For Li2Mg4CoAu (R-3m), we look for the strain along [0001] under uniaxial stress that gives a volume per atom of 16.77 Å³ within 0.03 Å³. Each run is a calculation with MACE-MPA-0 in MACE 0.3.16. Each run must use one of the following settings: -2.4, -1.2, 0, +1.2 and +2.4 %.

The first run, at 0 %, gives 16.92 Å³.

Because the current value is too high and stretching a crystal usually gives it more volume, the setting is moved accordingly. The run at -1.2 % gives 16.78 Å³. Since this is within the tolerance, the search is complete.